This search uses PBE in PySCF to calculate the net spin moment per atom of 9 crystals with the rock-salt structure, one at a time, until one comes to 3.67 μB within 0.10 μB. For the record, PBEsol was used to relax the crystal structures before these values were calculated. From previous calculations, the density of states near the Fermi level of every candidate is known. The table lists them.

```
candidate,DOS within 0.2 eV of the Fermi level (states/eV per atom)
GdS,0.4
GdC,1.0
GdN,0.0
HoBi,7.4
PrN,3.2
DyAs,3.1
GdAs,0.1
GdP,0.1
CrN,1.1
```

Among crystals with the rock-salt structure, a higher density of states near the Fermi level has mostly gone with a smaller net spin moment per atom in earlier results. That is used here to pick candidates.

For the first candidate, DyAs, the calculated net spin moment per atom is 2.58 μB.

Too low, so the next pick has a lower density of states near the Fermi level. That is GdS, at 0.4 states/eV per atom, and it comes out at 3.57 μB.

That is a match, which ends the search after two runs.